### Screening of crystals of space group Cm for a set mean nearest-neighbour distance

Here, 10 crystals of space group Cm are candidates, and the task is to find one whose mean nearest-neighbour distance is 2.23 Å, within 0.03 Å. Mean nearest-neighbour distance is calculated for each in turn with SevenNet-0 in SevenNet. Below, the known mean atomic mass is given for each candidate.

```
candidate      mean atomic mass (u)
Ba3SrMg2P3Cl3                  62.3
YScAl3N5                       28.5
CoNi2IrSi8                     49.4
AlGa2SbAs2                     73.0
Ni7PtSiGe7                     71.4
W2MoSi3Ge3                     85.1
ZnGa2Cd2GeO8                   45.0
ScAlN2                         25.0
MgMnGe2N4                      35.1
CuAg2SeC3S2N3                  41.7
```

Among crystals of space group Cm, a higher mean atomic mass has mostly gone with a larger mean nearest-neighbour distance in earlier results. The search uses this as a guide.

The search begins with AlGa2SbAs2, which gives 2.52 Å. Too high. Next comes CoNi2IrSi8, whose mean atomic mass is lower at 49.4 u, and it gives 2.32 Å. Using a straight line through the last two results, the target mean atomic mass is about 38.8 u. Among the remaining candidates CuAg2SeC3S2N3 is closest, at 41.7 u, and yields 1.54 Å. Drawing a straight line through the last two results points to a mean atomic mass of about 48.5 u. ZnGa2Cd2GeO8, with 45.0 u, is nearest among those left and gives 1.98 Å. The search ends without a match. Based on the results so far and the rule guiding the search, the wanted crystal should have a mean atomic mass between 45.0 u and 49.4 u, but none of the untried candidates falls in that range. The closest result was that of CoNi2IrSi8, at 2.32 Å.